# Pressure as a means of setting the mean nearest-neighbour distance of NaMoS3 (cubic perovskite)

For NaMoS3 (cubic perovskite), we seek the pressure that yields a mean nearest-neighbour distance of 2.51 Å to within 0.01 Å, by means of MACE-MPA-0 calculations in MACE. The settings considered here are limited to 0, 1.5, 3 and 6 GPa.

The first calculation, at 0 GPa, gives 2.56 Å. The result to date is too high. It is established that pressure usually brings the atoms closer together, so the search continues with 1.5 GPa, for which a value of 2.54 Å is obtained.

From a linear estimate through the last two points, the target should lie at roughly 3.8 GPa. At 3 GPa, the closest available setting, we obtain 2.53 Å. A linear estimate based on the last two runs places the target near 6.0 GPa. The closest setting available is 6 GPa, which yields 2.50 Å. This value meets the target within the tolerance, and no further calculations are required.

For reference, the complete set of runs is given below in order of execution.

| pressure (GPa) | mean nearest-neighbour distance (Å) |
|---|---|
| 0 | 2.56 |
| 1.5 | 2.54 |
| 3 | 2.53 |
| 6 | 2.50 |